# Maximum atomic spin moment of Ba2NbFeO6 (P4/mmm) as a function of biaxial strain in the (001) plane

This search uses PBEsol in VASP to find out at which biaxial strain in the (001) plane the maximum atomic spin moment of Ba2NbFeO6 (P4/mmm) comes to 3.350 μB, within 0.020 μB. Runs can be done only at -0.75, 0, +0.75 and +1.5 %, and at no other settings.

We start at +1.5 %, which gives 3.438 μB. Run one used an extreme setting, and its value was too high. That leaves settings on one side only, and 0 % comes next, giving 3.317 μB.

Drawing a straight line through the last two results puts the target near +0.41 %. We run the nearest available setting, +0.75 %, and get 3.396 μB. This one has no exact answer. 0 % and +0.75 % sit next to each other and their results enclose 3.350 μB, but both are outside the tolerance. 0 % gives the closest value, 3.317 μB. Drawing a straight line between the two results, the target would be reached at around +0.31 %.